### The longitudinal speed of sound of crystals of three elements: a search for a target value

Calculations with r2SCAN in the unnamed plane-wave code are used to search 12 crystals of three elements. The target is a longitudinal speed of sound of 4.0 km/s, with a tolerance of 0.2 km/s. One candidate is calculated at a time. We already know the mean atomic mass of all candidates. It is listed below.

```
candidate,structure,mean atomic mass (u)
ScAlO3,R-3,24
Lu3PbS4,Pm-3m,108
Zr3HfSi8,Cm,56
TiCo6Mo,P-6m2,62
SrMgSi,P-6m2,47
AlGaO3,cubic perovskite,29
Sc4AlRu3,Im-3m,64
ErYCu2,Heusler,96
Hf2Nb2C3,I4/mmm,83
CdHg3Te4,P-43m,153
TiSiO4,F-43m,23
SiGe2Sn,Cm,73
```

Earlier results suggest a rule that holds for crystals of three elements. Where the mean atomic mass is higher, the longitudinal speed of sound is mostly lower. We follow this rule in choosing candidates.

The first candidate is TiCo6Mo. Its longitudinal speed of sound comes out as 7.0 km/s. This is too high. The next candidate should have a higher mean atomic mass. We take Lu3PbS4, with a mean atomic mass of 108 u. It gives 4.2 km/s. This crystal meets the requirement, and the search ends.